### Finding the thickness of a hydrogen-capped film with (110) faces that gives Sn (diamond) a target ionisation energy

For Sn (diamond), we seek the thickness of a hydrogen-capped film with (110) faces at which the ionisation energy equals 4.593 eV within 0.020 eV, using PBEsol calculations in SIESTA 5.4.2. For reference, the available settings are 4.6, 6.9, 9.3 and 11.6 Å, and no others.

We begin at 4.6 Å, which gives 4.841 eV.
A value above the target at the outermost setting leaves settings on one side only. The next, 6.9 Å, yields 4.582 eV.
The result meets the target within the tolerance, which ends the search after two runs.